## Lattice parameter a of CdTe (zinc blende) as a function of share of Cd replaced by Zn

This section determines the share of Cd replaced by Zn at which CdTe (zinc blende) has a lattice parameter a of 6.18 Å, within 0.02 Å, using PBEsol in Quantum ESPRESSO. At present, runs can be set up at 0, 25, 50, 75 and 100 % only.

With the first setting, 0 %, the value is 6.50 Å. A value that is too high, from a first run at an extreme setting, leaves settings on one side only. Next in line was 50 %, which gave 6.28 Å.

Drawing a straight line through the last two results puts the target near 73 %, so the next run is at 75 %. It gives 6.18 Å. That is close enough to 6.18 Å, so the search stops after three runs.